The aim is to find the pressure at which TiTa (P3m1) has a mean nearest-neighbour distance of 2.8900 Å, within 0.0020 Å. Method: PET-OMat-S in UPET 0.3.1. Calculations can be done at 0, 1.5, 3 and 6 GPa and at no other setting.

At 0 GPa the result is 2.9001 Å. So far the result is too high. Because pressure usually brings the atoms closer together, the search moves to 1.5 GPa, which gives 2.8902 Å. That result is close enough to 2.8900 Å. The search stops after two runs.